I searched for the share of Mg replaced by Zn at which the volume per atom of MgO (rock salt) is 9.911 Å³, give or take 0.030 Å³, using PBE in the unnamed plane-wave code. Keep in mind that the calculations can only be done at 0, 25, 50, 75 and 100 %.

At 0 %, the first result was 9.621 Å³. After the first result came back too low at an end of the range, the search could only go one way. 25 % was next in line and returned 9.768 Å³. A linear estimate from the last two runs gives about 49 %. Running at 50 %, the nearest setting available, gave 9.904 Å³. Since that falls inside the tolerance, no further runs were needed. In total it took three runs.